# Exercise: screening crystals of space group P-62m by band gap

Problem: among 8 crystals of space group P-62m, find one with a band gap within 0.100 eV of 0.650 eV. Method: r2SCAN+rVV10, in VASP, calculating one candidate after another. For each candidate, the mean atomic mass is known in advance. It is listed here.

```
candidate,mean atomic mass (u)
GaBN2,27.1
CaAgP,59.6
AlGa2B3As3N3,38.8
Al2GaB3P3N3,24.3
BSbN2,40.1
AlBN2,16.5
Ti3Ir3Si2Ge,94.3
InBN2,38.4
```

Since earlier results for crystals of space group P-62m show the band gap mostly falling as the mean atomic mass rises, we choose candidates with this in mind.

We start with AlBN2. The calculation gives 3.165 eV. This is too high, so we turn to a crystal with a higher mean atomic mass: BSbN2, with 40.1 u. It gives 0.000 eV. A straight line through the last two results puts the target at a mean atomic mass of about 35.3 u. Of the remaining crystals, InBN2 comes nearest (38.4 u), and it gives 1.292 eV. The result is above the target. The next candidate should have a higher mean atomic mass, so we take AlGa2B3As3N3 (38.8 u) and obtain 0.788 eV. At this point the search stops without a match. From the results so far and the rule that guided the search, the crystal we want should have a mean atomic mass between 38.8 u and 40.1 u, yet none of the untried candidates falls in that range. The closest result came from AlGa2B3As3N3, with 0.788 eV.